Search for the biaxial strain in the (100) plane that gives ZnCd2Te2Se (Imm2) the wanted band gap

Using VASP with r2SCAN, a series of runs for ZnCd2Te2Se (Imm2) was made to locate the biaxial strain in the (100) plane that gives a band gap of 1.04 eV to within 0.02 eV. Only the settings 0, +1, +2 and +3 % were accessible in the calculations.

The first run, at +1 %, gives 0.93 eV. To see which way to move from a value that is too low, the setting is changed to +3 %, where the result is 0.69 eV. A linear estimate from the last two points puts the target near +0.1 %, so the next run is at 0 %, the closest available setting. It yields 1.05 eV. The result meets the target of 1.04 eV within the tolerance, which ends the search.

For reference, the runs discussed above are summarized below in chronological order.

```
strain (%)  band gap (eV)
1                    0.93
3                    0.69
0                    1.05
```